**Searching among crystals of three elements for a chosen minimum direct gap**

Calculations with r2SCAN+rVV10, run in the unnamed code, are used here to find which of 12 crystals of three elements has a minimum direct gap of 1.0 eV, within a tolerance of 0.1 eV, testing one candidate at a time.

Here is the mean nearest-neighbour distance for each candidate, as found in earlier calculations.

```
candidate  structure  mean nearest-neighbour distance (Å)
Ca2PtO4         Pbam                               2.1153
BaSnS2        P2_1/c                               2.6953
Mg3ZnO4        Pm-3m                               2.1063
Pb2SeS          R-3m                               3.0018
WMoTe4         P-6m2                               2.7216
In4Se3S3        P2/m                               2.6161
AlGa5P6           R3                               2.3537
TiFe2Si      Heusler                               2.4391
GaInSe2       P6_3mc                               2.5548
SiGeSn          C2/m                               2.4643
Ga3SeS2         C2/m                               2.3529
CaSnO2          P4mm                               2.1825
```

Earlier results for crystals of three elements show that those with a larger mean nearest-neighbour distance mostly have a smaller minimum direct gap. This trend guides the choice among the candidates.

1. Starting with Mg3ZnO4, we find a minimum direct gap of 4.3 eV.
2. Too high, so we move to a larger mean nearest-neighbour distance. The choice is Pb2SeS, whose mean nearest-neighbour distance is 3.0018 Å, and its result is 0.6 eV.
3. The result is below the target. Turning to a crystal with a smaller mean nearest-neighbour distance, we pick WMoTe4 (2.7216 Å) and get 1.0 eV.

With this, the target of 1.0 eV is met within the tolerance, and the search among the crystals is over.